### Finding the strain along [001] under uniaxial stress that gives MgZn2Se3 (Imm2) a chosen band gap

The question here is at which strain along [001] under uniaxial stress the band gap of MgZn2Se3 (Imm2) reaches 1.61 eV, within 0.01 eV. I answered it with WC calculations in SIESTA 5.4.2. Runs are possible only at the following settings: 0, +1.5, +3 and +4.5 %.

The first run, at 0 %, gives 1.69 eV.

A value above the target at the end of the range leaves only one direction open. The run with +3 % comes next and gives 1.61 eV. This result is within the tolerance of the target. The search ends here.